The question was which of these 11 crystals of space group F-43m has a density of 6.349 g/cm³, give or take 0.200 g/cm³. I ran the candidates one by one with PBE in the unnamed code. The mean atomic mass is already known for every candidate. Here it is:

\begin{tabular}{lr}
\hline
candidate & mean atomic mass (u) \\
\hline
K4CuPb & 71.19 \\
Si2Sn & 58.29 \\
Mg5Se & 33.42 \\
Cd4Te & 115.45 \\
Pb2Se & 164.46 \\
SnH7 & 15.72 \\
Al2Au & 83.64 \\
La2AgS4 & 73.42 \\
TaSi2 & 79.04 \\
SnH5 & 20.62 \\
SbSe5 & 86.10 \\
\hline
\end{tabular}

Among crystals of space group F-43m, a higher mean atomic mass mostly goes with a higher density. That guides the choice here.

1. I started with Pb2Se, which gave 8.075 g/cm³.
2. The value was too high, so the next candidate needed a lower mean atomic mass. Cd4Te has 115.45 u. Its result was 6.317 g/cm³.

That matches 6.349 g/cm³ within the tolerance. This is the one. It took two runs.